**Search over biaxial strain in the (001) plane for a target density of states near the Fermi level in KMnP (P4/nmm)**

At which biaxial strain in the (001) plane does the density of states near the Fermi level of KMnP (P4/nmm) come to 0.646 states/eV per atom, within 0.010 states/eV per atom? This is determined by calculations with PBE in VASP. The available settings are limited to -3, -1.5, 0, +1.5 and +3 %, and no runs are possible in between.

A first run at 0 % gives a value of 0.745 states/eV per atom. Since the value is too high and one run does not show the trend, the next run is at +1.5 %. Result: 0.805 states/eV per atom.

A straight line through the two latest points meets the target near -2.5 %, so -3 % is chosen. Result: 0.648 states/eV per atom. That meets the target of 0.646 states/eV per atom within the set tolerance, so no further runs are needed.

For reference, the following table gives every run made so far, in chronological order.

```
strain (%),DOS within 0.2 eV of the Fermi level (states/eV per atom)
0,0.745
1.5,0.805
-3,0.648
```